We sought, among 13 crystals of space group P-6m2, one with a maximum zone-centre phonon frequency without LO shift of 605 cm⁻¹, within 20 cm⁻¹. The maximum zone-centre phonon frequency without LO shift was calculated for one candidate at a time, using PET-OMAD-S in UPET 0.3.1. For each candidate, the table below lists the mean nearest-neighbour distance from earlier calculations.

```
candidate   mean nearest-neighbour distance (Å)
ZrHfTiN3                                  2.196
Ti6ZnSn                                   2.842
In2Bi3Sb                                  3.122
GaAlN2                                    1.915
W4MoN5                                    2.172
TiTaRu2                                   2.617
TiWN2                                     2.142
NiRu2Mo                                   2.589
La2AgPtGe2                                2.777
VWN2                                      2.108
Sc2InCuO4                                 2.016
KIn6Cu4                                   2.743
ZrHfNb2N4                                 2.210
```

Among crystals of space group P-6m2, a larger mean nearest-neighbour distance has mostly gone with a lower maximum zone-centre phonon frequency without LO shift in earlier results. The search was guided by this relation.

With KIn6Cu4 as the first candidate, the maximum zone-centre phonon frequency without LO shift is 174 cm⁻¹. Being too low, the value calls for a smaller mean nearest-neighbour distance. For Sc2InCuO4, with 2.016 Å, the result is 712 cm⁻¹. From the last two results, a straight line meets the target at a mean nearest-neighbour distance of roughly 2.161 Å. Among those left, W4MoN5 is nearest with 2.172 Å, and its result is 503 cm⁻¹. Assuming a linear relation between the last two points, the target corresponds to a mean nearest-neighbour distance of roughly 2.096 Å. Among the candidates left, VWN2 is closest at 2.108 Å, and it yields 595 cm⁻¹. With this result within the tolerance, the crystal meets the target of 605 cm⁻¹, and no further candidates were examined.